Finding the strain along [001] under uniaxial stress that gives Ga3AlAs4 (Amm2) the wanted mean nearest-neighbour distance

Here the target is a mean nearest-neighbour distance of 2.481 Å for Ga3AlAs4 (Amm2), within 0.001 Å, and the quantity we vary is the strain along [001] under uniaxial stress. Calculations are done with PBE in GPAW. Keep in mind that calculations are available only at -4.5, -3, -1.5 and 0 %, so the answer has to be one of these settings.

A first run at 0 % gives 2.490 Å.

So far the result is too high. Recall that stretching a crystal usually moves its atoms apart. Following that, we try -3 % next and obtain 2.481 Å.

The result lies within the tolerance, and we are done.